From a set of 11 crystals with the half-Heusler structure that contain antimony, a crystal with a Young's modulus of 120 GPa, allowing a deviation of 6 GPa, is to be found. Each candidate is calculated individually in GPAW at the r2SCAN level. Below, each candidate is listed with its volume per atom from earlier calculations.

```
candidate  volume per atom (Å³)
LiMgSb                   21.222
ScPdSb                   21.306
LuNiSb                   20.080
ScPtSb                   21.394
TaFeSb                   17.290
YPtSb                    23.772
NbFeSb                   17.352
LiZnSb                   21.240
YPdSb                    23.699
ScNiSb                   18.698
YNiSb                    21.095
```

The choice of candidates is guided by earlier results for crystals with the half-Heusler structure that contain antimony, in which a larger volume per atom mostly goes with a lower Young's modulus.

For ScPdSb, the first candidate, the calculated Young's modulus is 131 GPa. The last result exceeds the target. A candidate with a larger volume per atom is therefore calculated: ScPtSb (21.394 Å³), which yields 153 GPa. The result for ScPtSb moved away from the target, contrary to the rule of thumb, which shows that the volume per atom is not the only factor. The search is continued. A larger volume per atom is sought in the next candidate because the last result lies above the target. This leads to YPdSb, with 23.699 Å³, which gives 122 GPa. This is within the tolerance around the target of 120 GPa, so this crystal is the one sought. The search is ended after three runs.